## Which of the crystals that contain aluminium has the wanted density?

The task is to find, among 12 crystals that contain aluminium, a crystal whose density is 4.7 g/cm³. A deviation of 0.2 g/cm³ is allowed. The calculations use PBE in GPAW 26.7.0, one crystal after another. We start from the mean atomic mass, which is known for all candidates:

| candidate | mean atomic mass (u) |
|---|---|
| GaAl3N4 (P3m1) | 25.8 |
| Ti3Al (P6_3/mmc) | 42.6 |
| AlGaCdTe4 (I-4) | 102.8 |
| Al2AgPd (Heusler) | 67.1 |
| ZrAlCu2 (Heusler) | 61.3 |
| Ti2AlMo (Heusler) | 54.7 |
| AlPO4 (P2_1) | 20.3 |
| Al2PBr (R-3m) | 41.2 |
| TiAl3 (Imm2) | 32.2 |
| GaAl3As4 (P-4m2) | 56.3 |
| Ti6AlBSb (P-6) | 49.6 |
| AlAuTe2 (R-3m) | 119.8 |

Earlier results for crystals that contain aluminium show that those with a higher mean atomic mass mostly have a higher density. We use this to choose the next candidate.

For Al2PBr, the first candidate, we get 3.3 g/cm³.

We are too low. A crystal with a higher mean atomic mass should help. Al2AgPd has 67.1 u and gives 7.2 g/cm³.

Draw a straight line through the last two points. It meets the target near a mean atomic mass of 50.5 u. The closest remaining candidate is Ti6AlBSb (49.6 u). The result is 5.1 g/cm³.

Fit a straight line to the last two results. The target then lies at a mean atomic mass of roughly 46.3 u. So we take Ti3Al, whose mean atomic mass is 42.6 u. It gives 4.2 g/cm³.

Summary of the search. Lower bound on the mean atomic mass: 42.6 u. Upper bound: 49.6 u. Both bounds follow from the results so far and the search rule. Untried candidates in this range: none. Closest result: Ti6AlBSb, with 5.1 g/cm³.